Sought: which of 12 crystals that contain molybdenum has a density of 10.50 g/cm³, within 0.40 g/cm³. The density is calculated with PBE in VASP, one candidate at a time. The mean atomic mass of each candidate is already known and is listed below.

\begin{tabular}{lr}
\hline
candidate & mean atomic mass (u) \\
\hline
Mo3S (Cu3Au type) & 80.0 \\
CdMo (P4/nmm) & 104.2 \\
WMoGe4 (P4/mmm) & 95.1 \\
BeMo (zinc blende) & 52.5 \\
TlMo4F (P4/mmm) & 101.2 \\
MoGe (rock salt) & 84.3 \\
GaMo2 (P6/mmm) & 87.2 \\
In5Mo2Te (P6/mmm) & 111.7 \\
Ru3Mo2 (P6\_3/mmc) & 99.0 \\
MoH2 (F-43m) & 32.7 \\
W3Mo (Fm-3m) & 161.9 \\
W3Mo (Cu3Au type) & 161.9 \\
\hline
\end{tabular}

Among crystals that contain molybdenum, a higher mean atomic mass has mostly gone with a higher density in earlier results. The choice is guided by this.

For W3Mo (Fm-3m), taken first, the density is 16.70 g/cm³. Too high. Next comes Ru3Mo2, whose mean atomic mass is lower (99.0 u). Result: 11.26 g/cm³. From a straight line through the two latest results, a mean atomic mass of about 90.2 u is expected to meet the target. GaMo2, with 87.2 u, is nearest among the remaining ones. Result: 9.09 g/cm³. A straight line through the last two points meets the target at a mean atomic mass of about 94.9 u. WMoGe4 is taken as nearest, at 95.1 u, and gives 10.22 g/cm³. This crystal matches the target, so the search is stopped. Total: four runs.